**Searching crystals that contain selenium for a target minimum direct gap**

The aim is to find, among 16 crystals that contain selenium, one whose minimum direct gap comes to 0.35 eV, within 0.08 eV. I ran r2SCAN in the unnamed plane-wave code for one candidate at a time. Each candidate is listed below with its mean atomic mass, known in advance.

| candidate | structure | mean atomic mass (u) |
|---|---|---|
| Zn2SeO | P-4m2 | 56.4 |
| Ge4Se7S | C2 | 72.9 |
| ZnCd2Se3 | Cc | 87.9 |
| Pb2SeS | P4mm | 131.4 |
| ZrZnCu2Se4 | I-42m | 74.9 |
| MgCdSe2 | P-4m2 | 73.7 |
| Mg2SiGeSe6 | R3 | 62.3 |
| Zn2HgTe2Se | P3m1 | 110.9 |
| Ca3PbSe4 | Pmmm | 80.4 |
| Pb5SeS4 | C2/m | 124.3 |
| GeSe2 | I-42d | 76.9 |
| Mg3Hg3SeS5 | P3m1 | 76.2 |
| Pb2SeS | P4/mmm | 131.4 |
| Y4Sb2Se3 | P-43m | 92.9 |
| PtSe | P4_2/mmc | 137.0 |
| In4SeS5 | C2 | 69.9 |

The choice of candidates follows earlier results for crystals that contain selenium: there, those whose mean atomic mass is higher mostly have a minimum direct gap that is smaller. The first candidate was Pb2SeS (P4/mmm). Its minimum direct gap came out as 0.56 eV. The value lies above the target, so I went on to PtSe, whose mean atomic mass is higher (137.0 u). It gave 0.35 eV. Since this result is within the tolerance, I stopped here. This is the crystal the search was for.